At which pressure does the minimum direct gap of ZnSnO3 (R32) come to 1.313 eV? The answer is found by calculations with PBEsol in VASP. A deviation of up to 0.020 eV is accepted. Runs are possible only at the following settings: 0, 5, 10 and 15 GPa.

The starting setting is 15 GPa. The calculated value there is 1.513 eV. The first run used the setting at one end of the range, and its value is too high. Only settings on one side of it remain. The next run uses 10 GPa. It gives 1.421 eV. A straight line through the last two runs reaches the target at about 4.1 GPa. The nearest available setting is 5 GPa. The run at 5 GPa gives 1.317 eV. This meets the tolerance. The workflow ends the search.